The question was at which share of Sc replaced by In the lattice parameter a of ScN (rock salt) comes to 4.71 Å, within 0.01 Å. I answered it by calculations with PBE in VASP. Runs are possible only at the following settings: 0, 25, 50, 75 and 100 %.

I began at 50 %, which gave 4.62 Å. Since the value was too low and the direction was not yet known, I made a second run at 25 %, obtaining 4.57 Å.

The last two runs, joined by a straight line, suggest about 95 %. At 100 %, the nearest setting available, the result was 4.71 Å. With this result the target is met within the tolerance, after three runs.